This section looks for the biaxial strain in the (10-10) plane that gives AlInO3 (R3m) a volume per atom of 11.155 Å³, allowing a tolerance of 0.010 Å³. The calculations were carried out with PBE in VASP. It should be said that runs could only be carried out at -2.25, -1.5, -0.75 and 0 %, and no intermediate settings were considered.

At 0 %, the first calculation gives 11.249 Å³. It is known that stretching a crystal usually gives it more volume. As the result up to this point was too high, this pointed towards −1.5 %, which gave 11.069 Å³. A linear estimate based on the last two runs gives about −0.78 %. The nearest available setting is −0.75 %, and there the result is 11.159 Å³. This lies close enough to the target of 11.155 Å³, and the search was therefore stopped after three runs.

The following table brings together all of the runs, listed in the order they were completed.

```
strain (%),volume per atom (Å³)
0,11.249
-1.5,11.069
-0.75,11.159
```